## Picking out one of the crystals that contain lead by its elastic constant C33

Our goal is an elastic constant C33 of 45.6 GPa, within 8.0 GPa, among 10 crystals that contain lead. We compute the elastic constant C33 of one candidate after another with SevenNet-0 in SevenNet 0.13.0. We already know the mean nearest-neighbour distance of each candidate from previous calculations. The values are as follows.

| candidate | structure | mean nearest-neighbour distance (Å) |
|---|---|---|
| LiSc4Pb | P-6m2 | 2.99 |
| Sr2ZrPbO6 | P4mm | 2.21 |
| ZnAg2PbS4 | I-42m | 2.44 |
| Sr2HfPbO6 | P4/mmm | 2.25 |
| Cu5Pb2O6 | P-31m | 1.98 |
| YGaPb | P-62m | 2.98 |
| HfTiPb2O6 | R3m | 2.08 |
| Ca2SnPbO6 | P4/mmm | 2.22 |
| EuPbTe2 | R-3m | 3.29 |
| BaSrPb2O6 | P4/mmm | 2.33 |

Earlier results on crystals that contain lead point to a trend: where the mean nearest-neighbour distance is larger, the elastic constant C33 is mostly lower. This trend guides the choice. First we calculate LiSc4Pb, which gives an elastic constant C33 of 98.9 GPa. Since the value lies above the target, we move to a larger mean nearest-neighbour distance and take EuPbTe2, at 3.29 Å. It yields 50.7 GPa. With this crystal the search is complete after two runs, since it is the one we are looking for.